Among 14 films that contain selenium, the aim is to find one whose electron affinity equals 4.420 eV to within 0.040 eV. Candidates are calculated one after another with LDA in CP2K. The crystal structures used in these calculations had previously been relaxed with PBEsol.

Earlier calculations give the band gap of each candidate, listed in the following table.

| candidate | crystal structure | film | band gap (eV) |
|---|---|---|---|
| Zn5TeSeS3(100) | Imm2 | 7.9 Å | 1.478 |
| Pb2TeSe(110) | Pmc2_1 | 16.1 Å | 0.265 |
| Sb4Te3Se3(010) | C2/m | 4.1 Å | 1.000 |
| Zr2Ge4SeO11(10-11) | – | 12 Å, Se at the surface | 2.115 |
| Ga2HgSe2(010) | – | 9 Å, Se at the surface | 0.717 |
| Zn3Cd2SeS4(11-20) | R3m | 5.9 Å | 1.885 |
| ZrSe2(100) | P2_1/c | 19.2 Å | 0.217 |
| Zn3Cd2Se2S3(11-20) | R3m | 8.0 Å | 1.915 |
| Te8Se(100) | C2 | 11.1 Å | 0.599 |
| Pb5TeSeS3(11-20) | R3m | 8.6 Å | 1.046 |
| Zn4SeS3(010) | Cm | 3.8 Å | 3.090 |
| Pb3Te2Se(10-10) | P-3m1 | 7.8 Å | 0.499 |
| MnHgTeSe(11-20) | P3m1 | 8.8 Å | 0.194 |
| MgZnSe2(11-20) | R3m | 12.2 Å | 1.948 |

Within films that contain selenium, earlier results link a larger band gap to a smaller value of electron affinity in most cases. The candidates are chosen accordingly.

For ZrSe2(100), the first candidate, the calculation gives 5.517 eV. To bring the value down, the next candidate is MgZnSe2(11-20), with a larger band gap of 1.948 eV. Its result is 4.038 eV. A linear estimate from the last two results puts the target near a band gap of 1.501 eV. The nearest remaining candidate is Zn5TeSeS3(100) (1.478 eV), which yields 3.767 eV. The result for Zn5TeSeS3(100) moved away from the target, against the rule of thumb, so the band gap does not account for everything. The search continues. Because the result is too low, Pb3Te2Se(10-10) is calculated next. Its band gap of 0.499 eV is smaller, and it yields 4.410 eV. This is the crystal that was looked for, and the search ends.